# Searching crystals of three elements for a given bulk modulus

Which of 11 crystals of three elements has a bulk modulus of 32 GPa, within 5 GPa? The bulk modulus is calculated for one candidate at a time, with PET-OMat-S in UPET.

The volume per atom of each candidate is known from earlier calculations and is listed below.

```json
[
  {"candidate": "Zr2WSi2 (P4/mbm)", "volume per atom (Å³)": 17.108},
  {"candidate": "LiMgPd2 (Heusler)", "volume per atom (Å³)": 14.857},
  {"candidate": "Al3In2Bi5 (R3m)", "volume per atom (Å³)": 36.196},
  {"candidate": "Cr6GeSn (P-3m1)", "volume per atom (Å³)": 13.268},
  {"candidate": "NiSnN2 (P3m1)", "volume per atom (Å³)": 13.058},
  {"candidate": "CsZr2P2 (I4/mmm)", "volume per atom (Å³)": 31.239},
  {"candidate": "GaIn2P3 (P3m1)", "volume per atom (Å³)": 24.579},
  {"candidate": "ZnSiAs2 (I-42d)", "volume per atom (Å³)": 22.245},
  {"candidate": "LaRu3Pb2 (P6/mmm)", "volume per atom (Å³)": 21.356},
  {"candidate": "CaZn4Pd (Cmmm)", "volume per atom (Å³)": 17.821},
  {"candidate": "NbVC (P3m1)", "volume per atom (Å³)": 12.628}
]
```

Within crystals of three elements, those with a larger volume per atom have mostly shown a lower bulk modulus in earlier results, and this guides the search. Calculating ZnSiAs2 first gives a bulk modulus of 67 GPa. Since the value is too high, we turn to GaIn2P3, with a larger volume per atom of 24.579 Å³. The result is 62 GPa. Too high. A larger volume per atom should help, so CsZr2P2 (31.239 Å³) comes next and yields 30 GPa. With this result, the search has found its crystal after three runs.